Goal: find the uniaxial strain along z at which the volume per atom of SnO2 (rutile) reaches 11.94 Å³, within 0.02 Å³. Calculated with LDA in the unnamed plane-wave code. The available settings are 0, +0.6, +1.2, +1.8, +2.4 and +3 %. Nothing in between can be run.

Started at 0 %. Result: 11.86 Å³. Value too low at this point. Stretching a crystal usually gives it more volume, so we try +1.8 % next. The run gives 12.07 Å³. By a straight line through the last two points, the target lies at about +0.69 %. The run at +0.6 %, the closest setting available, gives 11.93 Å³. This is within the tolerance of the target. The search ends.